### Exercise: finding a target electron affinity among single layers

In this exercise, the electron affinity of 11 single layers is calculated one candidate at a time, using HSE06 in VASP, until one comes within 0.1 eV of 3.7 eV. The crystal structures had been relaxed with PBEsol before these calculations were carried out.

From previous calculations we already know the band gap of each candidate. These values are collected in the following table.

\begin{tabular}{lr}
\hline
candidate & band gap (eV) \\
\hline
AgSbBr4 & 2.424 \\
Ga2In4TeSe5 & 2.015 \\
CuTe2Br & 1.892 \\
Pb2BrN & 1.541 \\
In2Se3 & 2.125 \\
ZnCdF4 & 6.308 \\
Zr2SeS3 & 1.477 \\
TiGeO3 & 2.788 \\
MgSc2Se4 & 2.314 \\
MgCl2 & 7.516 \\
Na2ReI4Br2 & 2.464 \\
\hline
\end{tabular}

To guide the choice, we rely on earlier results for single layers: where the band gap is larger, the electron affinity is mostly smaller. The search begins with MgCl2, for which the result is 1.7 eV. To bring the value up, we pick a crystal with a smaller band gap: TiGeO3, at 2.788 eV. This gives 3.5 eV. A straight line through the last two results puts the target at a band gap of about 2.263 eV. Of the remaining candidates, MgSc2Se4 comes nearest (2.314 eV), and it gives 3.7 eV. The target of 3.7 eV is met within the tolerance, so this is the crystal we wanted.